Identification of a crystal with a given maximum zone-centre phonon frequency without LO shift among crystals that contain gallium

The aim was to identify, among 13 crystals that contain gallium, a crystal whose maximum zone-centre phonon frequency without LO shift equals 478 cm⁻¹ to within 10 cm⁻¹. Calculations at the PBEsol level were run with GPAW for one candidate at a time.

The mean atomic mass was available for every candidate in advance and is tabulated below.

```
candidate	structure	mean atomic mass (u)
SrLi3GaTe4	P-43m	76.51
AlGaNi2	Heusler	53.52
LiGaAg2	Heusler	73.10
Ga2In2SbAs3	Cm	89.45
Ga4As3P	P-43m	66.83
SrGa2	P6/mmm	75.69
Al3GaFe2	C2	43.73
Al2GaSbAs2	Imm2	65.88
TiGa3	I4/mmm	64.26
Ga3AlAs4	P-43m	66.98
GaTlSb2	P-4m2	129.41
YGaO3	P6_3/mmc	41.33
Ga2InAs3	I-4m2	79.84
```

Among crystals that contain gallium, a higher mean atomic mass has mostly been found together with a lower maximum zone-centre phonon frequency without LO shift in earlier results. The choice of the next candidate is guided by this.

SrLi3GaTe4 was calculated first, yielding a maximum zone-centre phonon frequency without LO shift of 373 cm⁻¹. The value falls short of the target. Accordingly, TiGa3, whose mean atomic mass is lower at 64.26 u, was calculated next and yielded 273 cm⁻¹. For TiGa3, the deviation from the target increased, in contradiction to the rule of thumb. Factors other than the mean atomic mass must contribute, and further candidates were considered. A result below the target was obtained, so YGaO3 was selected, having a lower mean atomic mass of 41.33 u. The calculation gave 730 cm⁻¹. Drawing a straight line through the previous two results pointed to a mean atomic mass of about 53.97 u. Among those left, AlGaNi2 (53.52 u) was closest. Its result was 312 cm⁻¹. A linear estimate from the last two results placed the target at a mean atomic mass of about 48.68 u. The nearest candidate left was Al3GaFe2 (43.73 u), which gave 483 cm⁻¹. This crystal is therefore the one that was sought, and the search is ended.